Using UPET with PET-OMat-S, several runs were made to find the biaxial strain in the (0001) plane at which Li2Ta3NbAg2O12 (R3) has a mean nearest-neighbour distance of 2.0068 Å, allowing a difference of 0.0006 Å. Calculations can only be carried out at the following settings: -1.6, -0.8, 0, +0.8 and +1.6 %.

The value at 0 %, the first setting tried, is 2.0028 Å. At this stage the value is too low. Since stretching a crystal usually moves its atoms apart, the search moved to +0.8 %, and the calculation there gave 2.0070 Å. With this value inside the tolerance, the search is finished. If the runs are interpolated, the setting for exactly 2.0068 Å comes out as about +0.762 %.